## Zr3CN (R-3): mean nearest-neighbour distance as controlled by thickness of a film with (0001) faces

The question addressed here is what thickness of a film with (0001) faces gives Zr3CN (R-3) a mean nearest-neighbour distance of 2.19 Å, to within 0.01 Å. Each step is a calculation with PBEsol, carried out in Quantum ESPRESSO. The available settings are limited to 5.3, 10.5, 15.8 and 21.1 Å.

Run 1 is at 15.8 Å and gives 2.21 Å. Too high so far. To establish the direction, a second point is taken at 5.3 Å, which yields 2.11 Å. The target falls between 5.3 Å and 15.8 Å. A run at 10.5 Å, within that range, returns 2.19 Å. As this is close enough to the target of 2.19 Å, no further runs were needed.